**Solving for biaxial strain in the (001) plane at a prescribed minimum direct gap of AlB2N3 (I-4m2)**

We seek the biaxial strain in the (001) plane that brings the minimum direct gap of AlB2N3 (I-4m2) to 5.605 eV, within 0.010 eV, using PBE0@PBE calculations in GPAW. The geometries used here come from a relaxation with PBEsol. Only the settings -1.6, -0.8, 0, +0.8 and +1.6 % are available for calculation.

First run, at 0 %: 5.671 eV. Above the target, with no direction known from a single run. Run 2, at -1.6 %: 5.812 eV. Estimate (straight line, last two runs): +0.75 %. Available setting closest to it: +0.8 %, with 5.604 eV. This is within the tolerance, and the search ends.